We look for an effective hole mass of 2.856 mₑ, within 0.100 mₑ, among 9 crystals of space group I-4m2. The candidates are calculated one after the other with PBEsol, run in CP2K. These results rest on structures relaxed with PBE, which is another method than the one used here.

The band gap of each candidate has been calculated before. These results are collected below.

| candidate | band gap (eV) |
|---|---|
| MgZn4S5 | 1.97 |
| Zn4PbS5 | 1.12 |
| YTaO4 | 2.46 |
| Zn4CdS5 | 1.48 |
| Ti2SiSnO8 | 2.24 |
| YSc2AlN4 | 0.33 |
| Zn4HgS5 | 1.01 |
| ZrTiSiSnO8 | 2.40 |
| YNbO4 | 1.76 |

For crystals of space group I-4m2, earlier results suggest a pattern. Where the band gap is larger, the effective hole mass is mostly larger as well. We let this guide the search.

The first candidate is MgZn4S5, which gives 0.401 mₑ.

The value is below the target. We therefore choose YTaO4, which has a larger band gap of 2.46 eV, and obtain 2.779 mₑ.

We are now within the tolerance, so this is the crystal the search was meant to find.